We searched for the strain along [100] under uniaxial stress that brings the uniaxial stress of ZrHfNbN3 (Imm2) to -4.023 GPa within 0.800 GPa, using PBEsol in VASP. We can run at -2, -1, +1 and +2 % and at no other setting.

The first run, at +2 %, gives 7.437 GPa. The current value is too high. More stretching needs more tensile stress, so +1 % is the next choice, and it gives 3.735 GPa. From a straight line through the last two runs, the estimate is -1.1 %. The run at -1 %, nearest to it, gives -3.757 GPa. That is within tolerance, so no further run is needed. The search took three runs.